One candidate at a time, the effective hole mass of 13 crystals that contain gallium is calculated with PBE+D3(BJ) in Quantum ESPRESSO 7.5 until one comes to 1.67 mₑ, within 0.07 mₑ. The structures used here come from an earlier relaxation with PBEsol.

The table lists the band gap of every candidate, taken from earlier calculations.

```
candidate,structure,band gap (eV)
GaInO3,R3c,1.78
Al2GaInO6,R3,3.28
GaP,zinc blende,1.59
Al5GaN6,P31m,3.77
Cs2NaGaCl6,R-3m,3.33
AlGaSbAs,R3m,0.41
Cs2LiGaCl6,R-3m,3.17
AlGa4In2P7,Imm2,1.37
Al2GaP2N,Imm2,0.83
Cs4NaLiGa2Cl12,R3m,3.26
Al2GaSbP2,Imm2,0.76
AlGaIn2O6,R3,2.22
Al2GaP3,P3m1,1.57
```

Trend from earlier results, limited to crystals that contain gallium: larger band gap, mostly larger effective hole mass. Candidates are picked accordingly. Run 1 is Al2GaInO6. Its effective hole mass is 1.86 mₑ. The result exceeds the target. Next is a crystal with a smaller band gap, Cs4NaLiGa2Cl12 (3.26 eV), which gives 1.84 mₑ. The value is above the target, so Cs2LiGaCl6 comes next. Its band gap, 3.17 eV, is smaller, and its result is 1.65 mₑ. This is the crystal that was looked for, after three runs.